We searched for the strain along [1-100] under uniaxial stress at which Zn3CdSe2S2 (P3m1) had a density of 4.730 g/cm³, allowing a deviation of 0.005 g/cm³. All runs used PBE in GPAW. We restricted ourselves to -2.4, -1.2, 0, +1.2 and +2.4 %, because no calculations could be carried out at any other setting.

As a starting point we chose 0 %. The result was 4.750 g/cm³.

We were too high at this stage. Since stretching a crystal usually lowers its density, we moved to +2.4 %, on the side that should correct this. That run gave 4.704 g/cm³.

A straight line through the last two runs reached the target at about +1.0 %. The nearest setting available was +1.2 %, which gave 4.727 g/cm³.

That result fell within the tolerance of the target, and we ended the search after three runs.